Zn3AlInO6 (R3m): strain along [1-100] under uniaxial stress needed for a chosen minimum direct gap

The question is at which strain along [1-100] under uniaxial stress the minimum direct gap of Zn3AlInO6 (R3m) comes to 1.410 eV, within 0.004 eV. It is settled by PBEsol calculations run in SIESTA 5.4.2. Runs are possible only at -3.6, -2.4, -1.2 and 0 %.

First run at −1.2 % gives 1.438 eV. Too high, with no direction known from one run. Second run at −3.6 %: 1.380 eV.

Following a straight line through the last two runs, about −2.4 % should hit the target. At −2.4 %, the nearest setting available, the result is 1.409 eV. Target reached within the tolerance after three runs, so no further runs are needed.